Searching crystals that contain zirconium for a crystal with a chosen formation energy

Calculations with r2SCAN in VASP, one candidate at a time, are used to find which of 12 crystals that contain zirconium has a formation energy of -2.623 eV/atom, allowing 0.100 eV/atom. Earlier calculations already provide the volume per atom of each candidate, listed in the table below.

```json
[
  {"candidate": "ZrHf3S8", "structure": "P-42m", "volume per atom (Å³)": 20.344},
  {"candidate": "Zr4AlInN2", "structure": "P-6m2", "volume per atom (Å³)": 16.942},
  {"candidate": "Zr4Ti4Ag3Hg", "structure": "I4mm", "volume per atom (Å³)": 19.423},
  {"candidate": "Li4ZrTiO6", "structure": "C2", "volume per atom (Å³)": 9.297},
  {"candidate": "Sr2ZrHfO6", "structure": "I4/m", "volume per atom (Å³)": 13.763},
  {"candidate": "Zr2NbAlO8", "structure": "I-4", "volume per atom (Å³)": 10.663},
  {"candidate": "Zr7N4O8", "structure": "P-1", "volume per atom (Å³)": 12.329},
  {"candidate": "ZrCdO3", "structure": "cubic perovskite", "volume per atom (Å³)": 13.821},
  {"candidate": "ZrGa2", "structure": "Cmmm", "volume per atom (Å³)": 17.699},
  {"candidate": "ZrTi2Pb3O9", "structure": "P4/mmm", "volume per atom (Å³)": 12.903},
  {"candidate": "ZrHf2SiO8", "structure": "Pm", "volume per atom (Å³)": 11.361},
  {"candidate": "Sr3ZrRuO7", "structure": "I4mm", "volume per atom (Å³)": 14.126}
]
```

Among crystals that contain zirconium, the volume per atom and the formation energy tend to rise together in earlier results, so a larger volume per atom points to a higher formation energy. This helps decide where to look.

The calculation begins with ZrHf3S8 and returns -1.552 eV/atom. Since the value is above the target, the search moves to a crystal with a smaller volume per atom, namely Zr4AlInN2 (16.942 Å³), which gives -1.241 eV/atom. Contrary to the rule of thumb, Zr4AlInN2 lands further from the target, a reminder that the volume per atom does not tell the whole story. The search continues from here. Being too high, the result points towards a smaller volume per atom, so ZrTi2Pb3O9 is tried next. Its volume per atom is 12.903 Å³, and it yields -2.613 eV/atom. With that, the target of -2.623 eV/atom is met within the tolerance, and the search has found its crystal after three runs.